To find the biaxial strain in the (010) plane that gives SnSiO4 (Cmmm) a minimum direct gap of 1.854 eV within 0.020 eV, I ran a series of PBE calculations with Quantum ESPRESSO 7.5. All structures had first been relaxed using PBEsol. I could run the calculations only at the following settings: -1, -0.5, 0, +0.5 and +1 %.

The starting point was −0.5 %, where the value came out as 2.233 eV. The value was too high. Since one run alone does not indicate the direction, a second run followed at 0 %, giving 2.110 eV.

A straight line through the last two runs reaches the target at about +1.04 %. The nearest available setting is +1 %, and it gave 1.865 eV. The result meets the target of 1.854 eV within the tolerance, which ended the search after three runs.